How the pressure controls the mean nearest-neighbour distance of CuSbSeO (R3m)

In this exercise we ask at which pressure the mean nearest-neighbour distance of CuSbSeO (R3m) reaches 2.2966 Å, within 0.0020 Å. We answer the question with PBE+D4 calculations in CP2K. You are limited to the settings 0, 2, 4 and 8 GPa, and no runs can be made at values in between.

We begin with a run at 4 GPa, which gives 2.2714 Å.

Since the value is too low and pressure usually brings the atoms closer together, there is no need to test settings on the other side. The next run, at 2 GPa, produces 2.2825 Å.

A straight line through the last two runs reaches the target at about −0.5 GPa. The nearest available setting is 0 GPa, and it gives 2.2964 Å.

This lies within the tolerance of the target, so the search ends here.